Choice of biaxial strain in the (0001) plane for a target Poisson's ratio in GaBSbP (P3m1)

This entry determines, by PBEsol calculations in Quantum ESPRESSO, the biaxial strain in the (0001) plane at which GaBSbP (P3m1) attains a Poisson's ratio of 0.211 within 0.003. Calculations can be done at 0, +1.5, +3 and +4.5 % and at no other settings.

The first run, at +4.5 %, gives 0.150. The first run used a setting at one end of the available range, and its result was too low. Only the settings on one side of it are left, so I run +1.5 % next. It gives 0.192. From the last two runs, a straight line points to about +0.1 %. At 0 %, the nearest available setting, the result is 0.212. This meets the target of 0.211 within the tolerance, so no further run is needed.